The goal is a volume per atom of 14.952 Å³ for Si2GeC (P-4m2), within 0.010 Å³. We vary the strain along [110] under uniaxial stress and calculate each setting with PBEsol in Quantum ESPRESSO. The workflow accepts only -1, 0, +1 and +2 % as settings, so the answer has to come from this list.

Our first run uses -1 % and returns 14.894 Å³.

The current value is too low. Physics tells us that stretching a crystal usually gives it more volume. On that basis we pick 0 % next and get 14.957 Å³. That is within the tolerance, so no further runs are needed.